One of 12 films with (11-20) faces is to be found whose surface energy is 0.61 J/m², to within 0.04 J/m². PBE calculations in VASP treat one candidate at a time.

The mean nearest-neighbour distance of each candidate is known from earlier calculations and listed below.

```
candidate	crystal structure	film	mean nearest-neighbour distance (Å)
CsNaCl2(11-20)	R-3m	11.1 Å	2.9339
MgTe(11-20)	wurtzite	6.9 Å	2.7593
Tl2CO(11-20)	P3m1	5.8 Å	2.2544
Al4GaSbAs4(11-20)	R3m	4.1 Å	2.4457
MgZn2CdO4(11-20)	P3m1	8.4 Å	1.9785
Ga5As4P(11-20)	R3m	4.0 Å	2.3967
WMoN2(11-20)	P3m1	4.4 Å	1.9703
MgZnTe2(11-20)	P3m1	6.7 Å	2.6687
Mg2PCl(11-20)	P3m1	9.9 Å	2.4909
MgZn3Te2S2(11-20)	P3m1	6.3 Å	2.4389
AlInAs2(11-20)	R3m	8.4 Å	2.5145
MgO(11-20)	P6_3/mmc	7.0 Å	1.9939
```

For films with (11-20) faces, a larger mean nearest-neighbour distance has mostly gone with a lower surface energy in earlier results, and the choice follows this. For Ga5As4P(11-20), the first candidate, the surface energy is 0.45 J/m². The result is below the target. A smaller mean nearest-neighbour distance is needed, so Tl2CO(11-20) (2.2544 Å) comes next and gives 0.63 J/m². The search is over: this is the crystal sought. Total: two runs.